**Finding the biaxial strain in the (001) plane that gives BeTe (zinc blende) a chosen mean nearest-neighbour distance**

We seek the biaxial strain in the (001) plane at which BeTe (zinc blende) has a mean nearest-neighbour distance of 2.433 Å, to within 0.002 Å, and we use PBEsol in Quantum ESPRESSO to find it. The setting must come from the list -1.6, -0.8, 0, +0.8 and +1.6 %, as these are the only values at which a run is possible.

We start the search at 0 %, which gives 2.428 Å. The value so far is too low. Since stretching a crystal usually moves its atoms apart, the next run moves to +0.8 %, which gives 2.436 Å. Both 0 % and +0.8 %, two adjacent settings, miss the tolerance, although their results enclose the target 2.433 Å. The best available choice is +0.8 %, with 2.436 Å. Linear interpolation between the two results gives about +0.50 % as the point where the target lies.